Task: find the biaxial strain in the (001) plane at which the volume per atom of Zr3HfO8 (P1) reaches 11.80 Å³ within 0.02 Å³, using MACE-MPA-0 calculations in MACE 0.3.16. Runs can be made at -0.75, 0, +0.75 and +1.5 % only.

At 0 %: 11.68 Å³. The value is too low. Since stretching a crystal usually gives it more volume, the next setting is +1.5 %, which gives 11.92 Å³. The last two runs, joined by a straight line, point to about +0.75 %. At +0.75 %, the closest available, the result is 11.80 Å³. This matches 11.80 Å³ within the tolerance. The search ends after three runs.